### Cu2O (Pn-3m): setting the band gap by thickness of a film with (111) faces

The question is which thickness of a film with (111) faces brings the band gap of Cu2O (Pn-3m) to 0.534 eV, within 0.020 eV. Calculations with PBEsol in VASP answer it. The structures were relaxed beforehand with PBE. The set of possible settings is limited to 5, 7.5, 10 and 12.4 Å.

First setting: 12.4 Å. Result: 0.430 eV.

The first setting lay at the edge of the range. The resulting value was too low. The search could only continue in one direction. It continued with 10 Å. The value there is 0.486 eV.

The value improved but still misses the target. The search moves on to 5 Å and gets 0.747 eV.

The runs at 5 Å and 10 Å bracket the target. So 7.5 Å, in between, comes next. It gives 0.534 eV.

This matches the target within the tolerance. The search ends here.

Below is the full list of runs, from first to last.

<table>
<tr><th>thickness (Å)</th><th>band gap (eV)</th></tr>
<tr><td>12.4</td><td>0.430</td></tr>
<tr><td>10</td><td>0.486</td></tr>
<tr><td>5</td><td>0.747</td></tr>
<tr><td>7.5</td><td>0.534</td></tr>
</table>